**Finding the biaxial strain in the (001) plane that gives GaIn3AsP3 (Pmm2) a chosen band gap**

Using PBE+D3(BJ) in CP2K 2026.2, we look for the biaxial strain in the (001) plane at which GaIn3AsP3 (Pmm2) has a band gap of 0.419 eV, give or take 0.004 eV. Before these calculations, the structures had been relaxed with PBEsol. In this workflow the setting can take the values -2.4, -1.2, 0, +1.2 and +2.4 % and nothing in between.

At 0 %, the first calculation gives 0.437 eV.

The result lies above the target. A second run at -1.2 % is needed to find the direction, and it gives 0.447 eV.

From a straight line through the last two points, the target should lie near +2.2 %. The nearest setting we can use is +2.4 %, and it gives 0.365 eV.

Since the results at 0 % and +2.4 % bracket the target, we try +1.2 %, which lies between them, and get 0.421 eV.

The result is within the tolerance, which ends the search.

If one interpolates between the runs, 0.419 eV itself falls at about +1.24 %.